# Adjusting the strain along [0001] under uniaxial stress to set the volume per atom of Ni4CuAgSn2 (R-3m)

The aim here is to find the strain along [0001] under uniaxial stress at which Ni4CuAgSn2 (R-3m) has a volume per atom of 14.12 Å³, to within 0.01 Å³, using PET-OMat-S in UPET. Runs are only possible at the following settings: 0, +0.75, +1.5 and +2.25 %.

Our first run is at 0 % and gives 14.02 Å³. So far the value is too low. Since stretching a crystal usually gives it more volume, the next run moves to the side that this points to, with +0.75 %, and gives 14.07 Å³. A linear estimate through the two most recent results points to about +1.50 %. At +1.5 %, the nearest setting available, we get 14.12 Å³. This is close enough to the target of 14.12 Å³, within the tolerance, and the search ends after three runs.